This entry records a search over pressure for ZnCd2Te3 (I-4m2). The target is a volume per atom of 31.728 Å³, within 0.100 Å³, and each run is a SevenNet-0+D3(BJ) calculation in SevenNet. The available runs cover 0, 1, 2, 3 and 4 GPa and nothing in between.

Starting at 0 GPa, I obtain 32.361 Å³.

With the value too high, I used what is known from physics: pressure lowers the volume per atom. That pointed me to 1 GPa, and the run gave 31.662 Å³.

This result meets the target within the tolerance, and two runs were enough.

An interpolation between the runs puts exactly 31.728 Å³ at about 0.91 GPa.